## A search over the strain along [1-100] under uniaxial stress for a target uniaxial stress in Al3InC3 (P-6m2)

Here I looked for the strain along [1-100] under uniaxial stress that gives Al3InC3 (P-6m2) a uniaxial stress of 1.3 GPa, allowing a deviation of 0.3 GPa. All runs used MACE-MPA-0 in MACE 0.3.16. Since the calculations can only be done at -1.5, -0.75, +0.75 and +1.5 %, the question really comes down to which of these settings gets closest.

Starting at +1.5 %, the value is 2.6 GPa.

The current result is too high, and more stretching needs more tensile stress. Putting those two together, the next setting to try was −0.75 %. It gave −1.3 GPa.

The last two points, joined by a straight line, hit the target at about +0.75 %. The nearest setting to that is +0.75 %, which comes out at 1.3 GPa.

Since this is within the tolerance, the search is finished, with three runs in total.

For reference, here is every run in the order it was done.

| strain (%) | uniaxial stress (GPa) |
|---|---|
| 1.5 | 2.6 |
| −0.75 | −1.3 |
| 0.75 | 1.3 |